Among 11 crystals of space group P3m1, a crystal with a density of 10.264 g/cm³, within 0.200 g/cm³, was sought. Candidates were calculated one after another using PBEsol in VASP 6.6.1. Values of mean atomic mass, available in advance for all candidates, are listed here.

<table>
<tr><th>candidate</th><th>mean atomic mass (u)</th></tr>
<tr><td>YZr3HfAlN2</td><td>74.5</td></tr>
<tr><td>ZrWC</td><td>95.7</td></tr>
<tr><td>Zn2Cd4SeS5</td><td>68.3</td></tr>
<tr><td>Mo2Si3C5</td><td>33.6</td></tr>
<tr><td>Cd4Hg2TeSe5</td><td>114.4</td></tr>
<tr><td>Al5InN6</td><td>27.8</td></tr>
<tr><td>Ni2Ag7Sn3</td><td>102.4</td></tr>
<tr><td>Pd3Pt2Ge2Sn3</td><td>121.1</td></tr>
<tr><td>Hf5NbAl2C4</td><td>90.6</td></tr>
<tr><td>Ge7Sn</td><td>78.4</td></tr>
<tr><td>SiSn</td><td>73.4</td></tr>
</table>

Earlier results for crystals of space group P3m1 showed that those with a higher mean atomic mass mostly had a higher density. This guided the choice of candidates. Ge7Sn was calculated first and gave 5.378 g/cm³. The result was below the target, so the next candidate had a higher mean atomic mass. This was Pd3Pt2Ge2Sn3 (121.1 u), which gave 10.179 g/cm³. Its result lay close enough to the target of 10.264 g/cm³, so this was the crystal that was looked for.